**Which pressure brings YZn (CsCl type) to the wanted Fermi velocity**

To find the pressure at which the Fermi velocity of YZn (CsCl type) comes to 2.91 ×10⁵ m/s (within 0.01 ×10⁵ m/s), I did a series of PBE calculations with VASP. Only 0, 2, 4 and 6 GPa are available as settings for these runs.

The first run, at 0 GPa, gave 3.04 ×10⁵ m/s. After the first result came back too high at an end of the range, the search could only go one way. 2 GPa was next in line and returned 2.98 ×10⁵ m/s.

Going by a straight line through the last two points, about 4.3 GPa should hit the target. The nearest setting, 4 GPa, gave 2.91 ×10⁵ m/s. Since that falls inside the tolerance, no further runs were needed. In total it took three runs.